The aim is to find which of 10 films with (001) faces has an ionisation energy of 5.912 eV, to within 0.100 eV. The ionisation energy is calculated for one candidate at a time with r2SCAN in VASP 6.6.1. Earlier calculations give the following mean nearest-neighbour distance for the candidates:

| candidate | crystal structure | film | mean nearest-neighbour distance (Å) |
|---|---|---|---|
| YSc4N5(001) | I4/m | 4.6 Å | 2.1502 |
| SnS2(001) | Fd-3m | 7.8 Å | 2.5160 |
| TiO2(001) | Pnma | 18.1 Å | 1.8372 |
| CaZnF4(001) | I4_1/a | 5.5 Å | 1.9704 |
| Ag2Te(001) | P2_1/c | 15.2 Å | 2.8071 |
| CsClO4(001) | F-43m | 8.1 Å | 1.7528 |
| MgInBr3(001) | Pnma | 22.7 Å | 2.7393 |
| InAs(001) | Pa-3 | 3.7 Å | 2.5942 |
| BaCeO3(001) | Pnma | 6.2 Å | 2.2388 |
| SnO2(001) | Fd-3m | 9.0 Å | 2.0706 |

The choice is guided by earlier results for films with (001) faces: in these, the ionisation energy is mostly lower where the mean nearest-neighbour distance is larger. The search starts with TiO2(001), which gives 6.890 eV. As the result is too high, the search moves to a larger mean nearest-neighbour distance, choosing SnO2(001) (2.0706 Å). This gives 6.524 eV. The last two results, joined by a straight line, reach the target at a mean nearest-neighbour distance of approximately 2.4609 Å. The next candidate is therefore SnS2(001) (2.5160 Å), giving 6.209 eV. Since this lies above the target, the next candidate is MgInBr3(001), with a larger mean nearest-neighbour distance of 2.7393 Å. It gives 5.891 eV. This is the crystal that matches 5.912 eV, so the search finishes here.